Among 15 crystals of the CsCl type, the question is which has a density of 11.657 g/cm³, within 0.400 g/cm³. To answer it, candidates are calculated in turn with LDA in VASP. Before the search begins, the mean atomic mass is already available for every candidate, as shown below.

```
candidate  mean atomic mass (u)
InRh                        109
RuSi                         65
LiMg                         16
ZrRu                         96
TiRu                         74
AlRh                         65
HfRu                        140
CoSi                         44
CsCl                         84
ScAg                         76
LaBe                         74
YAg                          98
NiPt                        127
AlIr                        110
NiGe                         66
```

For crystals of the CsCl type, previous results suggest a simple guide: where the mean atomic mass is higher, the density is mostly higher as well. The candidates are picked with this in mind.

The first calculation, for NiPt, gives a density of 16.864 g/cm³.

Because this is too high, we try CsCl, which has a lower mean atomic mass (84 u), and obtain 4.451 g/cm³.

The last two points, on a straight line, reach the target at a mean atomic mass near 109 u. The nearest candidate still untried is InRh (109 u), which gives 11.388 g/cm³.

With this result the search is complete, and this is the crystal that was looked for.